Selecting from crystals of space group Cm by band gap

We searched 11 crystals of space group Cm for a band gap of 0.37 eV within 0.02 eV, calculating one candidate at a time with LDA in GPAW. Relaxation of the structures was done earlier with rev-vdW-DF2. Listed below is the mean atomic mass of each candidate, already known:

```
candidate     mean atomic mass (u)
W2MoSnTe4Se4                 117.4
As4Te3S3                      77.9
GaB3P2N2                      24.0
Hf2MoTe3S3                   103.5
GaAsTeSe2                     86.0
GaBiTeSe2                    112.8
MgGeSn2O4                     49.8
B3AsN2                        22.6
GeSb2Te3Se                   111.1
GaSbTeSe2                     95.4
GeTe3O                        94.3
```

The choice is guided by earlier results for crystals of space group Cm: where the mean atomic mass is higher, the band gap is mostly smaller.

For GeTe3O, the first candidate, the result is 0.00 eV.

Too low. Next is MgGeSn2O4, with the lower mean atomic mass of 49.8 u, giving 1.09 eV.

By a straight line through the last two results, the target lies at a mean atomic mass of about 79.2 u. The closest remaining crystal, As4Te3S3 (77.9 u), gives 0.36 eV.

The target, 0.37 eV, is met within tolerance, so the search ends with this crystal after three runs.